We want the shear modulus of SiGe (zinc blende) to come to 30.9 GPa, within 1.0 GPa, by changing the share of Si replaced by Sn. Calculations with PBEsol in the unnamed code show when it does. Only the settings 0, 25, 50, 75 and 100 % are available for runs.

The search begins at 50 %, which gives 40.8 GPa.

This is above the target, but one point does not give a direction. A second run at 100 % gives 31.0 GPa. The result is within the tolerance, so no more runs are needed. The search took two runs.